My aim was to find a crystal among 12 crystals that contain cadmium with a formation energy of −0.46 eV/atom, allowing a deviation of 0.07 eV/atom. Each candidate was calculated separately with SevenNet-0 in SevenNet. The candidates and their known mean atomic mass are given in the following table.

<table>
<tr><th>candidate</th><th>structure</th><th>mean atomic mass (u)</th></tr>
<tr><td>Cd2TeSe</td><td>P3m1</td><td>108</td></tr>
<tr><td>ScCd3</td><td>P6_3/mmc</td><td>96</td></tr>
<tr><td>CeCdCuO4</td><td>I4mm</td><td>54</td></tr>
<tr><td>Sc4ZnCdO8</td><td>F-43m</td><td>35</td></tr>
<tr><td>BaCdAsF</td><td>P4/nmm</td><td>86</td></tr>
<tr><td>MgZn6CdO8</td><td>Cm</td><td>41</td></tr>
<tr><td>CdPbTeSe</td><td>R3m</td><td>132</td></tr>
<tr><td>CdSnO3</td><td>R32</td><td>56</td></tr>
<tr><td>Cd2TeSe</td><td>Pmn2_1</td><td>108</td></tr>
<tr><td>Cd3HgS4</td><td>Cm</td><td>83</td></tr>
<tr><td>Cd3Bi2</td><td>Pn-3m</td><td>151</td></tr>
<tr><td>In2Cd3SiO8</td><td>Cm</td><td>52</td></tr>
</table>

I chose the next candidate based on earlier results for crystals that contain cadmium, where a higher mean atomic mass usually comes with a higher formation energy. I started with MgZn6CdO8, which gave −1.55 eV/atom. Because the result was too low, I looked for a higher mean atomic mass and chose BaCdAsF at 86 u. I got −1.87 eV/atom. The result for BaCdAsF moved away from the target, against the rule of thumb, so the mean atomic mass is clearly not all that matters. I continued the search anyway. To bring the result up, I went to Cd3Bi2, which has a higher mean atomic mass (151 u). Its result was 0.11 eV/atom. From a linear estimate based on the last two results, the target should lie near a mean atomic mass of 132 u. The closest remaining candidate was CdPbTeSe, at 132 u, which gave −0.46 eV/atom. This crystal is the one I was looking for, so the search ended there.